## Target density of Ge (P6_3/mmc) and the corresponding biaxial strain in the (0001) plane

This memo sets out a search for the biaxial strain in the (0001) plane giving Ge (P6_3/mmc) a density of 5.206 g/cm³ within 0.010 g/cm³, using Tersoff calculations in LAMMPS 22 Jul 2025. Only the settings -0.75, 0, +0.75 and +1.5 % are available for calculation.

Starting at 0 %, the value obtained is 5.330 g/cm³. The result stands too high, and stretching a crystal usually lowers its density. On that basis +0.75 % is chosen next and gives 5.266 g/cm³. On a linear estimate the target lies at roughly +1.45 %, so the next run was at +1.5 %. It gives 5.202 g/cm³. This is within tolerance of the target, so the search ends after three runs.